Which share of Ta replaced by Ti gives the product of resistivity and mean free path we want for TaC (rock salt)

The question for this entry: at which share of Ta replaced by Ti does the product of resistivity and mean free path of TaC (rock salt) reach 23.8 ×10⁻¹⁶ Ω m², within 0.9 ×10⁻¹⁶ Ω m²? We answer it with PBEsol calculations in VASP 6.6.1. The setup allows runs at 0, 33.3, 66.7 and 100 % and at nothing in between.

Starting point: 33.3 %, which gives 8.7 ×10⁻¹⁶ Ω m².

Too low, but one point says nothing about the direction. A second run at 0 % gives 6.9 ×10⁻¹⁶ Ω m².

Going the other way this time, we run at 100 % and obtain 23.9 ×10⁻¹⁶ Ω m².

This is within the tolerance, and the search is complete after three runs.